At which pressure does the lattice parameter a of Ti3Al2Mo3C4 (P-3m1) reach 3.042 Å, to within 0.003 Å? Calculations with r2SCAN in VASP can answer that. Not every setting is open to calculation. Runs can be carried out at 0, 4, 8 and 12 GPa only.

At 0 GPa, the starting point, the result is 3.061 Å. It is well established that pressure usually shortens the lattice parameters. Given that the current value is too high, 4 GPa is the natural next choice, and it yields 3.042 Å. This lands close enough to the target of 3.042 Å, and the search stops there.